# Which of the sheets that contain cadmium reaches a chosen ionisation energy

Which of 11 sheets that contain cadmium has an ionisation energy of 7.52 eV, within 0.10 eV? We calculate the ionisation energy with r2SCAN+D3(BJ) in VASP, one candidate at a time.

The starting point is the band gap of each candidate, which earlier calculations supply as follows.

```
candidate                     form  band gap (eV)
CdGeBr6               single layer          1.905
Cd2I3Cl                   2 layers          2.540
Cd3Br4Cl2             single layer          4.117
ZnCdH4O4                  2 layers          2.737
CdMoTeO6              single layer          3.597
MgCd2Cl6              single layer          4.894
CdBr2      turned 180°, Br over Br          3.776
CdH2O2                single layer          2.884
Zn3CdCl8              single layer          5.101
CdCl2                     3 layers          4.358
CdPSe3                    2 layers          1.750
```

Within sheets that contain cadmium, a crystal with a larger band gap mostly also has a higher ionisation energy, according to earlier results. The choice of the next candidate rests on this.

For CdH2O2, our first candidate, the calculation yields 4.65 eV.

We are below the target and move to Zn3CdCl8, whose band gap of 5.101 eV is larger. This gives 8.16 eV.

A straight line through the last two results puts the target at a band gap of about 4.697 eV. Among the remaining candidates, MgCd2Cl6 comes nearest (4.894 eV), and it gives 8.35 eV.

Here MgCd2Cl6 departs from the expected trend and moves away from the target, so more than the band gap matters. The search continues. Since the result exceeds the target, the next candidate has a smaller band gap. We take CdCl2 (4.358 eV) and find 8.34 eV.

Too high a value calls for a smaller band gap. With 3.776 eV, CdBr2 fits, and its calculation yields 7.58 eV.

The crystal therefore satisfies the condition, and the search stops here.